This entry tracks the search for the share of Ni replaced by Pt that brings the volume per atom of ScNi (CsCl type) to 15.306 Å³, within 0.100 Å³, using PBEsol calculations in VASP 6.6.1. Keep in mind that results exist only at 0, 33.3, 66.7 and 100 %.

We start at 33.3 %, which gives 16.018 Å³. The target is lower than that, but one point isn't enough to know which way to go. A run at 66.7 % gives 16.725 Å³. The last step went the wrong way, so the next run is on the other side, at 0 %. It gives 15.237 Å³. That is within the tolerance, so the search stops here. For exactly 15.306 Å³, interpolation between the runs suggests about 2.9 %.